Target: a band gap of 0.95 eV ± 0.01 eV for ScAlBi2O6 (P4/mmm). Runs with PBE in VASP 6.6.1 vary the pressure until the target is met. Runs are possible only at 0, 2, 4 and 6 GPa.

At 0 GPa, the first result is 0.81 eV. The opening run takes an extreme setting. Its value comes out too low, so only the settings on one side stay in play. Next is 2 GPa, which gives 0.86 eV.

The last two runs, joined by a straight line, point to about 5.6 GPa. The next run, at 6 GPa, the nearest available setting, gives 0.94 eV. This lies within the tolerance, so the search ends after three runs.